The aim was to identify, among 10 crystals that contain tantalum, a crystal whose elastic constant C11 is 340 GPa to within 10 GPa, with each candidate calculated in turn by PET-MAD-S 1.6 in UPET.

Earlier calculations provide the formation energy for every candidate, as summarized below.

| candidate | formation energy (eV/atom) |
|---|---|
| TaW2MoN4 (P3m1) | -0.527 |
| Ta2N (P-31m) | -1.050 |
| Ta3WC4 (R-3m) | -0.493 |
| ZrTaN2 (P-6m2) | -1.644 |
| HfTa2NbC4 (I4/mmm) | -0.830 |
| Ta4Cu3 (P6/mmm) | 0.020 |
| Ta4MoC5 (R-3m) | -0.569 |
| Ti2TaW (Heusler) | 0.067 |
| SrTa3C6 (R3m) | -0.023 |
| Ta2Si3Ge (P4mm) | -0.291 |

Since earlier results for crystals that contain tantalum show that a higher formation energy mostly goes with a lower elastic constant C11, the candidates are chosen with this in mind.

We began with ZrTaN2, whose elastic constant C11 comes out as 485 GPa. With the result above the target, we turned to Ta2N, whose formation energy of -1.050 eV/atom is higher, and found 370 GPa. On a linear estimate from the two most recent results, the target corresponds to a formation energy near -0.895 eV/atom. The closest remaining candidate is HfTa2NbC4, at -0.830 eV/atom. Its result is 605 GPa. This result for HfTa2NbC4 goes against the rule of thumb, moving away from the target, and so the formation energy cannot be all that matters. As the result is too high, Ta4Cu3 was taken next because of its higher formation energy, 0.020 eV/atom, and it gives 343 GPa. The search therefore ends with this crystal, which is the one that was sought.